The question here is at which pressure the lattice parameter a of PtSn4Te10 (P-3m1) reaches 4.138 Å, within 0.009 Å. I answer it with calculations using rev-vdW-DF2 in VASP. For reference, the settings that can be run are 0, 2, 4, 6 and 8 GPa. Values in between cannot be computed directly.

Starting at 0 GPa, the calculation gives 4.234 Å.

So far the result is too high. It is known that pressure usually shortens the lattice parameters. That points to 4 GPa as the next setting, and it gives 4.140 Å.

That is close enough to the target of 4.138 Å, and the search stops after two runs.